Task: among 12 crystals that contain silver, find one with a density of 7.397 g/cm³, within 0.200 g/cm³. The density is calculated one candidate at a time with CHGNet 0.3.0 in the chgnet package. Candidates with their known mean atomic mass:

| candidate | mean atomic mass (u) |
|---|---|
| AgW3 (Cmmm) | 165 |
| CaAgAs (P6_3/mmc) | 74 |
| NaLi4Ag3S4 (P-43m) | 42 |
| ZnCuAgSnS4 (I-4) | 60 |
| AlAg6Bi (Pmm2) | 110 |
| GaAgO2 (R-3m) | 52 |
| AlAg (R-3m) | 67 |
| MgAg3C (Pm-3m) | 72 |
| ZnAg (CsCl type) | 87 |
| AgBiTeSe (R3m) | 131 |
| YAgO2 (P6_3/mmc) | 57 |
| AlNi2Ag (F-43m) | 63 |

In earlier results on crystals that contain silver, mean atomic masses and densities mostly rise together: a higher mean atomic mass, a higher density. That guides the choice. A first run on ZnAg returns a density of 8.910 g/cm³. The last result is above the target, so the search moves to a lower mean atomic mass. MgAg3C, with 72 u, gives 7.319 g/cm³. Done in two runs: this crystal is the one that was looked for.